This section seeks the thickness of a film with (001) faces that brings the density of states near the Fermi level of Li2AgSn2 (I4_1/amd) to 0.53 states/eV per atom, within 0.01 states/eV per atom. The calculations are done with PBEsol in GPAW. Only the settings 5, 9.9, 14.9 and 19.8 Å were available for the runs.

Starting at 19.8 Å, the calculation gives 0.38 states/eV per atom.

Because the opening run already used the outermost setting and came out too low, the search could move in one direction only. The next run used 9.9 Å, with the result 0.52 states/eV per atom. With this value inside the tolerance, the search is complete after two runs.